Screening films that contain germanium for a specified electron affinity

For 12 films that contain germanium, the aim was to find one with an electron affinity of 5.242 eV, within 0.040 eV. The electron affinity was obtained one candidate at a time, with PBEsol in Quantum ESPRESSO 7.5. The mean nearest-neighbour distance of each candidate is known from earlier calculations and is listed below.

```
candidate,crystal structure,film,mean nearest-neighbour distance (Å)
SiGeO4(100),Pmn2_1,8.4 Å,1.7530
Al2SiGeO7(010),Cm,7.9 Å,1.7221
Ge2Sb2Te5(010),Cm,12.0 Å,2.7896
Al2Ge2O7(001),C2/c,9.1 Å,1.7488
Al2Ga2GeO8(001),C2/m,22.9 Å,1.8334
Si3GeO8(010),Immm,9.0 Å,1.7486
ZnGeN2(11-20),R3m,4.8 Å,1.8248
Si2GeN4(010),P2_1/m,4.4 Å,1.6998
Sc2GeTe3Se(100),Imm2,5.7 Å,2.6654
Ge5Te2Se2S(11-20),R3m,6.0 Å,2.5159
Ag2GeS3(010),Cmc2_1,10.4 Å,2.2847
MgGeN2(010),Pna2_1,13.2 Å,1.8882
```

For films that contain germanium, a larger mean nearest-neighbour distance has been found in earlier results to go mostly with a smaller electron affinity. The choice was guided by this. A value of 4.540 eV was obtained for Al2Ge2O7(001), the first candidate. To bring the result up, Si2GeN4(010) was taken next, as its mean nearest-neighbour distance of 1.6998 Å is smaller. It gave 5.237 eV. This lies within the tolerance, and the search was stopped after two runs, with this crystal as the result.